This page records a search for the pressure at which the volume per atom of NbAlO4 (P-4m2) comes to 9.82 Å³, with a tolerance of 0.04 Å³. All runs use PBE in VASP. Any answer must be taken from the settings that can actually be run, which are 0, 5, 10 and 20 GPa.

The search begins with a run at 0 GPa, giving 10.07 Å³. So far the result is too high, and we know that pressure lowers the volume per atom. That points to 10 GPa as the next setting. It gives 9.57 Å³. The linear estimate based on the last two results is about 5.0 GPa, so the next run is at 5 GPa, the nearest available setting. It gives 9.80 Å³. This meets the target of 9.82 Å³ within the tolerance, so no further runs are needed.